# Searching crystals of space group C2/c that contain oxygen for a wanted formation energy

Our aim was to find a candidate among 8 crystals of space group C2/c that contain oxygen with a formation energy within 0.06 eV/atom of −1.75 eV/atom. The calculations were done one crystal at a time in CP2K with PBE. Earlier calculations give us the volume per atom of each candidate, listed in the following table.

| candidate | volume per atom (Å³) |
|---|---|
| NaVO3 | 14.953 |
| LuTaO4 | 12.078 |
| LiTaGeO5 | 12.815 |
| Cs4SnO4 | 27.771 |
| NaGaSi2O6 | 10.944 |
| Li2ZrO3 | 10.441 |
| LaTaO4 | 14.089 |
| GaCuSi2O6 | 14.078 |

Earlier results for crystals of space group C2/c that contain oxygen show that those with a larger volume per atom mostly have a higher formation energy. We used this to guide which candidate to try. First we calculated NaGaSi2O6: −2.40 eV/atom. The result is too low. NaVO3, with a volume per atom of 14.953 Å³, is a candidate with a larger volume per atom, and it gives −2.32 eV/atom. This is too low, so next we tried a crystal with a larger volume per atom: Cs4SnO4, whose volume per atom is 27.771 Å³. It gives −1.34 eV/atom. In the end the search came up empty. To hit −1.75 eV/atom, we would need a crystal whose volume per atom is between 14.953 Å³ and 27.771 Å³, going by the trend in our results and the rule we followed. There is no untried candidate in that range, so we stopped after three runs. The closest value we saw was −1.34 eV/atom, for Cs4SnO4.